## Searching crystals of three elements for a target elastic constant C11

Among 10 crystals of three elements, which one has an elastic constant C11 of 126.60 GPa, to within 8.00 GPa? Each candidate is calculated in turn with CHGNet 0.3.0, using the chgnet package.

The table below lists the volume per atom of every candidate, taken from earlier calculations.

```json
[
  {"candidate": "Hg2SeS (P-4m2)", "volume per atom (Å³)": 28.7},
  {"candidate": "HgCdSe2 (P-4m2)", "volume per atom (Å³)": 30.3},
  {"candidate": "BaIrO3 (cubic perovskite)", "volume per atom (Å³)": 13.6},
  {"candidate": "CrFe3O6 (R3)", "volume per atom (Å³)": 10.5},
  {"candidate": "InAgO3 (R3m)", "volume per atom (Å³)": 13.4},
  {"candidate": "CaCuO2 (P4/mmm)", "volume per atom (Å³)": 12.0},
  {"candidate": "LiNbO3 (R-3)", "volume per atom (Å³)": 11.7},
  {"candidate": "FeSbO4 (I4_1md)", "volume per atom (Å³)": 11.5},
  {"candidate": "MnIn2F4 (I4/mmm)", "volume per atom (Å³)": 17.7},
  {"candidate": "Sr3PbO (Pm-3m)", "volume per atom (Å³)": 28.4}
]
```

Previous work on crystals of three elements shows that a larger volume per atom mostly comes with a lower elastic constant C11, which gives us a sensible order in which to try the candidates. Our first candidate, HgCdSe2, gives 53.51 GPa. Too low. A smaller volume per atom should help, so MnIn2F4 is next, with a volume per atom of 17.7 Å³. It gives 63.48 GPa. To bring the value up, we pick a crystal with a smaller volume per atom: FeSbO4, at 11.5 Å³. This gives 257.85 GPa. The last two results, joined by a straight line, point to a volume per atom near 15.7 Å³. We therefore try BaIrO3 (13.6 Å³), the nearest remaining candidate, and obtain 204.12 GPa. Over four runs, no crystal matched. Taking the results and the search rule together, the volume per atom of the crystal sought ought to lie between 13.6 Å³ and 17.7 Å³. No candidate left untried has a value in that range, so the search ends here. The best result was 63.48 GPa, for MnIn2F4.